This section looks for a density of 5.794 g/cm³, within 0.300 g/cm³, among 11 crystals that contain tantalum. We compute the density of each candidate separately, with PET-OMAD-S in UPET 0.3.1. The mean atomic mass of each candidate is already known. The table lists it.

```json
[
  {"candidate": "Ti6TaNbSi8 (Cmmm)", "mean atomic mass (u)": 49.1},
  {"candidate": "TaGaC2 (P3m1)", "mean atomic mass (u)": 68.7},
  {"candidate": "TaVH (Cm)", "mean atomic mass (u)": 77.6},
  {"candidate": "ZrTiTa2N4 (Pmm2)", "mean atomic mass (u)": 69.6},
  {"candidate": "Ta3Ge5 (P4/mmm)", "mean atomic mass (u)": 113.2},
  {"candidate": "Ta4NbWC2N4 (Imm2)", "mean atomic mass (u)": 90.0},
  {"candidate": "TaNb4P5 (R-3m)", "mean atomic mass (u)": 70.7},
  {"candidate": "Ta2WSi6 (C222)", "mean atomic mass (u)": 79.4},
  {"candidate": "TaWSiC (R3m)", "mean atomic mass (u)": 101.2},
  {"candidate": "TiTa3NbC5 (Imm2)", "mean atomic mass (u)": 74.4},
  {"candidate": "TaVS5 (P2/m)", "mean atomic mass (u)": 56.0}
]
```

Earlier work on crystals that contain tantalum shows a trend. A higher mean atomic mass mostly comes with a higher density. The next candidate is chosen with this in mind.

First comes TaGaC2. Its result is 8.522 g/cm³. The value exceeds the target. A lower mean atomic mass is called for. Ti6TaNbSi8 has 49.1 u and gives 5.604 g/cm³. This is the crystal that was looked for. The search took two runs.